Screening crystals that contain germanium for a target elastic constant C11

Candidates: 12 crystals that contain germanium. Target elastic constant C11 220.58 GPa ± 9.00 GPa. One calculation per candidate, MACE-MPA-0, MACE. Candidates with their volume per atom, as calculated before:

| candidate | structure | volume per atom (Å³) |
|---|---|---|
| SiGe3Sn2 | P3m1 | 26.4 |
| MoSiGe | P4mm | 14.5 |
| TiGe2SnO6 | R3m | 13.4 |
| Co4PtGe | P-6m2 | 12.5 |
| Si6Ge3SnC4 | R3m | 14.7 |
| TaGaGeC | P3m1 | 16.8 |
| GeSe | rock salt | 22.7 |
| MgTiGeSnO6 | R3 | 12.1 |
| Ti2NiPtGe2 | R3m | 16.7 |
| Ge3Sn | P-4m2 | 26.1 |
| SiGe | R-3m | 21.7 |
| Mn6Fe3Si2Ge | P-3m1 | 11.5 |

Previous results for crystals that contain germanium: larger volume per atom, mostly lower elastic constant C11. Used to order the candidates. Start with MoSiGe: 383.04 GPa. Above target. The next candidate, Ge3Sn, has a larger volume per atom of 26.1 Å³ and returns 93.60 GPa. Linear estimate: volume per atom about 21.0 Å³. Closest remaining candidate SiGe (21.7 Å³): 148.87 GPa. A line through the last two points gives volume per atom near 16.0 Å³. Ti2NiPtGe2, at 16.7 Å³, is nearest. Result 225.46 GPa. Accepted as the crystal looked for. Total: four runs.